### Searching crystals that contain silver for a crystal with a wanted volume per atom

Which of 10 crystals that contain silver has a volume per atom of 23.57 Å³, within 0.40 Å³? We calculate the volume per atom one candidate at a time with PBEsol in VASP. The candidates and their known mean atomic mass are as follows.

| candidate | structure | mean atomic mass (u) |
|---|---|---|
| AgMo | CsCl type | 101.9 |
| Al3GaAg4O8 | R-3m | 44.4 |
| K2AgRuF6 | Fm-3m | 40.1 |
| EuAgSb | P6_3/mmc | 127.2 |
| Cu2Ag3AuSn2 | R3m | 110.6 |
| AgNbO3 | C2/m | 49.8 |
| BaAg2S2 | P-3m1 | 83.4 |
| In2Ag | antifluorite | 112.5 |
| CuAg5Sn2 | Pmm2 | 105.0 |
| AlAg | CsCl type | 67.4 |

In earlier results for crystals that contain silver, candidates with a higher mean atomic mass were mostly those with a larger volume per atom. This informs which one we try next.

The first candidate is Al3GaAg4O8, with a volume per atom of 11.20 Å³. The value is too low, and EuAgSb, having a higher mean atomic mass of 127.2 u, is therefore examined. It gives 25.13 Å³. Drawing a straight line through the latest two results gives a mean atomic mass of about 117.9 u. We calculate In2Ag (112.5 u) and obtain 23.59 Å³. This crystal fits the search, and no further candidates need to be checked.